A target effective electron mass among crystals that contain indium

The task is to find, among 12 crystals that contain indium, one whose effective electron mass is 0.236 mₑ, within 0.010 mₑ. Candidates are calculated one after another with LDA in CP2K.

The table below lists the minimum direct gap for each candidate, taken from earlier calculations.

\begin{tabular}{lrr}
\hline
candidate & structure & minimum direct gap (eV) \\
\hline
Sc2Al2InN5 & R-3m & 1.61 \\
MgGaInO4 & R3m & 2.22 \\
AlGaIn2AsP3 & Amm2 & 0.68 \\
GaIn3P4 & Amm2 & 0.48 \\
AlIn6P7 & I-4m2 & 0.80 \\
ScInO3 & R32 & 3.10 \\
Ga4InN5 & Imm2 & 1.08 \\
In2SeS & P-3m1 & 0.45 \\
ScIn2N3 & P3m1 & 0.82 \\
AlIn3N4 & Pc & 0.54 \\
ScInN2 & I-42d & 2.44 \\
CaInAsO & P6\_3mc & 0.77 \\
\hline
\end{tabular}

Earlier results for crystals that contain indium show that those with a larger minimum direct gap mostly have a larger effective electron mass. We use this to guide the choice. The calculation for AlIn6P7, our first candidate, gives an effective electron mass of 0.070 mₑ. That's too low, so next is a crystal with a larger minimum direct gap: MgGaInO4, at 2.22 eV. It gives 0.240 mₑ. This is the crystal we were looking for, so the search ends here.